# A crystal with a set minimum direct gap, sought among crystals that contain titanium

Using LDA in the unnamed plane-wave code, we calculate the minimum direct gap of one candidate after another from 14 crystals that contain titanium until one comes within 0.1 eV of 0.7 eV.

The following table shows the formation energy of the candidates, as found in earlier calculations.

| candidate | structure | formation energy (eV/atom) |
|---|---|---|
| BaSrTiSnO6 | Pmm2 | -3.039 |
| HfTiO4 | P-4m2 | -3.522 |
| SrCaZrTiO6 | I-4 | -3.572 |
| TiSnS4 | I-4 | -0.745 |
| Ti3SiC4 | P-43m | -0.034 |
| TiO2 | C2/m | -3.402 |
| SrSc2TiO6 | R32 | -3.433 |
| SrCaTi4Pb2O12 | I4/mmm | -3.063 |
| TiO2 | rutile | -3.398 |
| SrCaZrTiO6 | P-42c | -3.556 |
| Ti2SnPb3O9 | Cm | -2.308 |
| BaSrTi2O6 | R3m | -3.525 |
| Ti3SnC4 | P-43m | 0.157 |
| CaTiSeO2 | Pmm2 | -2.560 |

Since earlier results for crystals that contain titanium show the minimum direct gap mostly to be smaller when the formation energy is higher, the candidates are chosen with this in mind.

1. We start with TiSnS4. Its minimum direct gap is 1.1 eV.
2. That is too high, so the next candidate is a crystal with a higher formation energy: Ti3SiC4, whose formation energy is -0.034 eV/atom. It gives 0.6 eV.

Since this agrees with 0.7 eV, the crystal sought has been found, after two runs.